Finding a suitable density of states near the Fermi level among films that contain cobalt

The question was which of 8 films that contain cobalt would reach a density of states near the Fermi level of 0.564 states/eV per atom, to within 0.040 states/eV per atom. To answer it, the density of states near the Fermi level was calculated for one candidate after another with PBEsol, using VASP 6.6.1.

The table below lists the mean nearest-neighbour distance of each candidate, taken from earlier calculations.

```
candidate       crystal structure                     film  mean nearest-neighbour distance (Å)
CoNi2Pt3(110)              P4/mmm                    3.8 Å                               2.4956
AlCoNi(11-20)                P3m1                    6.5 Å                               2.3666
Co3W2Si10(110)                  –   10 Å, W at the surface                               2.3043
HfCoNiSi2(100)              I-4m2                    7.4 Å                               2.2979
Al4CoRu(11-20)               R-3m                    4.0 Å                               2.3448
CoNi2Si6(001)                Immm                   11.3 Å                               2.2942
Co3Cu2Si4(110)                  –  11 Å, Cu at the surface                               2.2544
CoNi2Pd(001)                    –   9 Å, Co at the surface                               2.3843
```

The choice was guided by earlier results for films that contain cobalt, in which a larger mean nearest-neighbour distance was mostly found together with a higher density of states near the Fermi level. For the first candidate, CoNi2Pd(001), the density of states near the Fermi level was 1.544 states/eV per atom. This was too high, so a crystal with a smaller mean nearest-neighbour distance was chosen next: CoNi2Si6(001), whose mean nearest-neighbour distance was 2.2942 Å. It gave 0.213 states/eV per atom. The last two results, joined by a straight line, pointed to a mean nearest-neighbour distance of about 2.3180 Å. The next candidate was therefore Co3W2Si10(110), with 2.3043 Å, and it gave 0.495 states/eV per atom. This was too low, so a crystal with a larger mean nearest-neighbour distance was chosen next: Al4CoRu(11-20), whose mean nearest-neighbour distance was 2.3448 Å. It gave 0.554 states/eV per atom. This crystal was therefore the one sought, found after four runs.